Formation energy across crystals that contain mercury: finding a crystal with a set value

Using Quantum ESPRESSO 7.5 and LDA, the formation energy of 10 crystals that contain mercury is calculated candidate by candidate until one reaches -0.3204 eV/atom within 0.0300 eV/atom. The table gives the known mean atomic mass of the candidates.

```
candidate          mean atomic mass (u)
Cd4HgRh2Si (R3m)                 110.52
CdHg2Te3 (C222)                  149.40
Cu2HgSiS4 (I-42m)                 60.50
HgPd (P4/mmm)                    153.50
MgZn3HgS5 (R3m)                   58.13
Cd3HgTe3S (Imm2)                 119.08
FeHgPd2O4 (C2/m)                  66.66
Na2Hg2CS (P-6m2)                  81.87
MgZnHgTe3 (P3m1)                 112.18
Mg2ZnHg3Te6 (Cm)                 123.45
```

To guide the choice, we use a trend from earlier results for crystals that contain mercury: those with a higher mean atomic mass mostly have a higher formation energy.

We begin with MgZnHgTe3 and obtain -0.4183 eV/atom.

As the value falls short of the target, the next candidate should have a higher mean atomic mass. This is Cd3HgTe3S, at 119.08 u, which gives -0.3226 eV/atom.

That result matches the target of -0.3204 eV/atom, and the search stops after two runs.